The task: find the pressure at which the maximum zone-centre phonon frequency without LO shift of TaNbW2 (F-43m) comes to 240.33 cm⁻¹, within 0.90 cm⁻¹. The runs use PBE in CP2K. Only a limited set of settings is available. It consists of 0, 3, 6 and 12 GPa.

The search begins at 0 GPa, with a result of 230.83 cm⁻¹. The first run used the setting at one end of the range. Its result was too low. Only settings on one side remain, so 3 GPa comes next. It gives 235.46 cm⁻¹. Draw a straight line through the last two results. It hits the target at about 6.2 GPa. We run the nearest setting, 6 GPa, and get 239.88 cm⁻¹. That is close enough to 240.33 cm⁻¹. The search stops after three runs.